At which shear strain between [100] and [001] does the minimum direct gap of AlGa2N3 (I-4m2) come to 3.711 eV, within 0.010 eV? This is answered with calculations using HSE06@PBE in GPAW. All structures used here had first been relaxed with PBEsol. The choice is limited to 0, +1.5, +3 and +4.5 %, because runs were possible only at these settings.

The first run, at 0 %, gives 3.762 eV. With the first run at the limit of the range and its value too high, only the settings on the far side were left to try. +3 % came next and gave 3.679 eV. From a straight line through the last two runs, the target should be reached near +1.8 %. The run at +1.5 %, the nearest available setting, gives 3.735 eV. No available setting meets the target. The results for +1.5 % and +3 % enclose 3.711 eV, yet both lie outside the tolerance. Of these, +1.5 % comes closest with 3.735 eV. Interpolating in a straight line gives about +2.1 % for the setting that would match.